### Searching crystals of three elements for a wanted band gap

Out of 11 crystals of three elements, which one has a band gap of 1.66 eV (within 0.20 eV)? To find out, we calculated the band gap for the candidates one after the other, using PW91 in ABINIT. The structures we used were relaxed beforehand with a different method, PBEsol. To guide the search, the table shows the known mean atomic mass of each candidate.

```
candidate	structure	mean atomic mass (u)
AlInP2	R3m	51
ZrHfSi2	Pmmn	81
Al3GaO6	R3	25
AlGa2N3	P6_3mc	35
ZrSiGe	F222	64
CoNi2Sn	Heusler	74
LiNbO3	R-3	30
MgZn2Ag	Heusler	66
ScInN2	Pmmn	47
Y3GaO6	R3	43
PbTiO3	P4mm	61
```

Our choice was guided by earlier results for crystals of three elements, where those with a higher mean atomic mass mostly have a smaller band gap.

1. First we calculated AlInP2: 1.38 eV.
2. Since this is too low, the next candidate should have a lower mean atomic mass. We chose ScInN2 (47 u) and got 1.81 eV.

This matches 1.66 eV within the tolerance, so the search is over.